The question was at which strain along a shortest lattice vector under uniaxial stress the mean nearest-neighbour distance of InSnBiTe4 (single layer) came to 2.9588 Å, within 0.0200 Å. This was answered by HSEsol calculations in VASP. Settings available for the runs: 0, +1, +2 and +3 %. Nothing in between could be run.

Run 1 was made at +1 % and gave 2.8910 Å. Since the value was too low and one run gave no direction, the next run was placed at 0 %. Result: 3.0065 Å. Between the neighbouring settings 0 % and +1 % the result crossed the target, 2.9588 Å, but neither run landed within the tolerance. Best result: 0 %, giving 3.0065 Å. A straight-line estimate placed the target near +0.4 %.